For KF (rock salt), the bulk modulus is to be brought to 31.88 GPa, within 0.90 GPa, by choice of share of F replaced by H. Each run is a calculation with PET-OMAD-S in UPET. The calculations are restricted to the settings 0, 25, 50, 75 and 100 %.

The first run, at 25 %, gives 25.97 GPa.

Since the value is below the target and one run gives no direction, the next run is at 0 %. The result is 31.33 GPa.

The tolerance is met, so no further run is needed.